Finding the strain along [010] under uniaxial stress that gives PbZrO3 (Amm2) the wanted density

Using r2SCAN in VASP, we look for the strain along [010] under uniaxial stress at which the density of PbZrO3 (Amm2) equals 7.887 g/cm³ to within 0.006 g/cm³. Keep in mind that calculations are available only at -2, -1, 0, +1 and +2 %, so the answer has to be one of these settings.

A first run at -1 % gives 7.858 g/cm³.

So far the result is too low. Recall that stretching a crystal usually lowers its density. Following that, we try -2 % next and obtain 7.885 g/cm³. That is close enough to the target of 7.887 g/cm³, and the search ends after two runs.